Goal: a lattice parameter c of 4.099 Å for NaScHf2O6 (Pmm2), within 0.002 Å, by choice of pressure. The runs are done with PBEsol in VASP. The choice of settings is limited to 0, 1.5, 3 and 4.5 GPa.

The search begins at 1.5 GPa, with a result of 4.111 Å. The value so far is too high. Since pressure usually shortens the lattice parameters, the next run uses 4.5 GPa. It gives 4.086 Å.

From the last two runs, a linear estimate gives roughly 2.9 GPa. The nearest setting is 3 GPa, with a result of 4.098 Å. This meets the target of 4.099 Å within the tolerance, and the search stops.